Search among crystals that contain iodine for a target mean nearest-neighbour distance

We require a crystal, from 11 crystals that contain iodine, whose mean nearest-neighbour distance is 2.25 Å (tolerance 0.05 Å). Each candidate is calculated in turn with SIESTA 5.4.2 at the PBEsol+D3 level. The candidates and their known mean atomic masses are listed below.

\begin{tabular}{lrr}
\hline
candidate & structure & mean atomic mass (u) \\
\hline
CdI2 & P6\_3mc & 122.07 \\
ZnPbI4 & P3m1 & 130.03 \\
SnH5CIBr2N2 & Pm & 37.54 \\
MgI2 & CdI2 type & 92.70 \\
SnH5CI3N2 & Amm2 & 45.37 \\
CuI & zinc blende & 95.22 \\
NaI & rock salt & 74.95 \\
Na2Li2I2O & I4/mmm & 47.09 \\
LiAsI4 & C2/m & 98.24 \\
LiIO4 & I4\_1/a & 32.97 \\
KIO4 & I4\_1/a & 38.33 \\
\hline
\end{tabular}

The selection draws on earlier results for crystals that contain iodine, in which a higher mean atomic mass has mostly been accompanied by a larger mean nearest-neighbour distance.

First candidate: MgI2, giving a mean nearest-neighbour distance of 2.92 Å. Since the value is too high, the search moves to a lower mean atomic mass and takes Na2Li2I2O (47.09 u), which yields 2.28 Å. This crystal meets the requirement, and no further candidates need checking.